The question was which of 8 crystals of space group P6/mmm has a Young's modulus of 133.9 GPa, within 5.0 GPa. We calculated the Young's modulus for one candidate at a time with PBE in SIESTA 5.4.2.

Each candidate's mean nearest-neighbour distance had been calculated earlier. These values are given below.

| candidate | mean nearest-neighbour distance (Å) |
|---|---|
| WO3 | 1.9157 |
| Ti | 2.7097 |
| LaAl3Ag2 | 2.8305 |
| LaZn3Si2 | 2.7014 |
| CaCu5 | 2.5770 |
| BaLi5 | 3.1529 |
| Li2La | 3.1455 |
| CaPd5 | 2.7546 |

Earlier results for crystals of space group P6/mmm showed that those with a larger mean nearest-neighbour distance mostly have a lower Young's modulus. This guided the choice of candidates.

1. First calculated was LaAl3Ag2, with a Young's modulus of 125.0 GPa.
2. Too low. The next candidate, CaPd5, had a smaller mean nearest-neighbour distance of 2.7546 Å and came out at 131.6 GPa.

This was the crystal we were looking for, so the search ended after two runs.